The aim is to find the pressure at which the lattice parameter c of Cd4TeSeS2 (Pm) reaches 7.3391 Å within 0.0050 Å. Each run uses PBEsol in GPAW 26.7.0. Only the settings 0, 0.5, 1, 1.5 and 2 GPa are available for calculation.

The first run, at 2 GPa, gives 7.2972 Å.

The last result was too low. The relevant physical fact is that pressure usually shortens the lattice parameters. Accordingly, 1 GPa was chosen next. This run gave 7.3420 Å.

The deviation from 7.3391 Å is within the tolerance. In total, the search took two runs.